Candidates from crystals of space group R3m for a required band gap

Which of 13 crystals of space group R3m has a band gap of 2.85 eV, within 0.10 eV? The band gap is calculated with PBEsol in ABINIT, one candidate at a time. Geometries: taken from a prior relaxation with PBE.

The mean atomic mass of each candidate is already known:

\begin{tabular}{lr}
\hline
candidate & mean atomic mass (u) \\
\hline
ZnSnO2 & 54 \\
AlInSbP & 74 \\
ZrHfPb2O6 & 78 \\
GaInP2 & 62 \\
AlGaSbP & 62 \\
In2SbAs & 107 \\
KNbO3 & 36 \\
MgZn4O5 & 37 \\
ZrSnPb2O6 & 72 \\
GaInSb2 & 107 \\
AlGaSbAs & 73 \\
GaInAs2 & 84 \\
ScAlN2 & 25 \\
\hline
\end{tabular}

Guide for the search: among crystals of space group R3m, the mean atomic mass and the band gap have mostly moved in opposite directions in earlier results, a higher mean atomic mass going with a smaller band gap. Began with In2SbAs and got 0.00 eV. That is below the target. Moved to a lower mean atomic mass with ZnSnO2, at 54 u. Result: 0.39 eV. Going to a lower mean atomic mass because the value is too low: ScAlN2, mean atomic mass 25 u, result 2.91 eV. This crystal meets the target of 2.85 eV. Search ended after three runs.